**A target effective hole mass among crystals of four elements**

Which of 12 crystals of four elements has an effective hole mass of 1.73 mₑ, within 0.07 mₑ? To find out, we calculate the effective hole mass with PBE in GPAW 26.7.0 for one candidate after another. The structures used here are not relaxed with the same method. They were relaxed earlier with PBEsol. The minimum direct gap of each candidate is known from earlier calculations and is listed below.

| candidate | structure | minimum direct gap (eV) |
|---|---|---|
| AlGaInP3 | Cm | 1.70 |
| KYCd2Cl8 | Cm | 3.26 |
| Al2B2AsP3 | Amm2 | 0.54 |
| LiNb2HO6 | R3 | 3.24 |
| Al2In3SbAs4 | Cm | 0.34 |
| AlGa2SbAs2 | Pmn2_1 | 0.61 |
| GaInBi2O6 | P-6m2 | 1.97 |
| AlB2PN2 | P3m1 | 1.26 |
| Cs2Ge2I3Cl3 | P-4m2 | 0.41 |
| BaSnPCl | R3m | 1.15 |
| Al2Ga4As3P3 | Pm | 1.28 |
| Ba3CdSn4O12 | Pmm2 | 1.21 |

For crystals of four elements, earlier results suggest that a larger minimum direct gap usually comes with a larger effective hole mass, and the search follows this.

We start with Al2Ga4As3P3. Its effective hole mass is 0.18 mₑ. Too low. Moving to a larger minimum direct gap, the search takes LiNb2HO6, at 3.24 eV, which returns 1.75 mₑ. So this is the crystal that was looked for, and no further candidates need to be checked.